At which biaxial strain in the (001) plane does RbI (CsCl type) have an in-plane stress of 0.604 GPa, to within 0.070 GPa? We address this with PBEsol calculations in ABINIT. Calculations could be carried out at -2, -1, +1 and +2 % and at no other settings.

The first run, at +1 %, gives 0.321 GPa. The value obtained so far is too low. Since more stretching needs more tensile stress, the search moves to +2 %. This run gives 0.611 GPa. This is close enough to the target value of 0.604 GPa. The search therefore ends.